Pressure as a control on the volume per atom of SnO2 (rutile)

I sought the pressure at which the volume per atom of SnO2 (rutile) comes to 11.799 Å³ with a tolerance of 0.020 Å³, running rigid-ion Morse calculations in LAMMPS at several settings. Calculations are available only at the following settings: 0, 1.5, 3 and 6 GPa.

I started the search at 0 GPa, where the value comes out as 11.966 Å³. It is known that pressure lowers the volume per atom. With the current value too high, this points me towards 1.5 GPa, where the result is 11.885 Å³. Drawing a straight line through the two most recent points, I expect the target at about 3.1 GPa. The nearest setting I can use is 3 GPa, giving 11.806 Å³. The result falls within the tolerance, and three runs were enough to reach it.